Objective: find the pressure at which the lattice parameter c of HfPbSO2 (P4/mmm) reaches 5.06 Å, within 0.01 Å. Method: PBE calculations in Quantum ESPRESSO 7.5. Runs are available only at the following settings: 0, 3, 6, 9 and 12 GPa.

Starting at 12 GPa, the calculation gives 4.97 Å. Value so far: too low. Known behaviour: pressure usually shortens the lattice parameters. Next setting: 6 GPa, result 5.06 Å. The result meets the target of 5.06 Å within tolerance. The search ends after two runs.